TPSS calculations in VASP are used to find at which biaxial strain in the (0001) plane the volume per atom of AlBAs2 (R3m) equals 18.092 Å³, within 0.060 Å³. Calculations can be carried out only at the following settings: -2, -1, 0, +1 and +2 %.

Starting at 0 %, the result is 18.566 Å³.

It is known that stretching a crystal usually gives it more volume. With the current value too high, the search moves to -2 %, and the run returns 17.966 Å³.

The target lies between the results at -2 % and 0 %, so the next run is at -1 %, between the two. It gives 18.264 Å³.

Results for the neighbouring settings -2 % and -1 % lie on either side of the target of 18.092 Å³, and both miss the tolerance. Closest is -2 %, which gives 17.966 Å³. A linear estimate between the two puts the target at about -1.6 %.